Finding the biaxial strain in the (010) plane that gives W3MoSe8 (Pmm2) the wanted strain normal to the plane

The task is to find out at which biaxial strain in the (010) plane the strain normal to the plane of W3MoSe8 (Pmm2) equals -0.29 %, within 0.04 %, using calculations with GFN1-xTB in tblite 0.8.0. Only the settings -1.5, -0.75, +0.75 and +1.5 % can be used for the runs, so we have to pick from this list.

The calculation at -0.75 % comes first and gives 0.19 %.

The current result is too high. We can use what we know, namely that a crystal that is stretched in a plane usually gets thinner across it, to pick +1.5 % as the next setting. It gives -0.41 %.

The linear estimate from the last two runs is about +1.05 %. The closest setting we can use is +0.75 %, which gives -0.22 %.

No setting hits the target of -0.29 %. It falls between the results for +0.75 % and +1.5 %, which sit next to each other, yet both miss by more than the tolerance. The nearest result comes from +0.75 %: -0.22 %. Drawing a straight line between the two gives an estimate of about +1.03 %.